Tuning the band gap of NaZnCO3F (P-6m2) through the pressure

Using VASP 6.6.1 at the mBJ level, I search for the pressure that brings the band gap of NaZnCO3F (P-6m2) to 6.07 eV, with a tolerance of 0.02 eV. Before these calculations, I relaxed the crystal structures with a different method, r2SCAN. Only the settings 0, 2, 4 and 6 GPa could be computed, so the answer has to be chosen from among them.

The initial run at 0 GPa gives a value of 6.01 eV.

I began at an extreme of the setting range and obtained a value below the target. That left settings on one side only, and I continued with 2 GPa, which yielded 6.11 eV.

Neither 0 GPa nor 2 GPa reaches 6.07 eV within the tolerance, although these neighbouring settings enclose it. I therefore report 2 GPa, whose result of 6.11 eV is the closest. From a linear interpolation between the two results, the target would be met at about 1.2 GPa.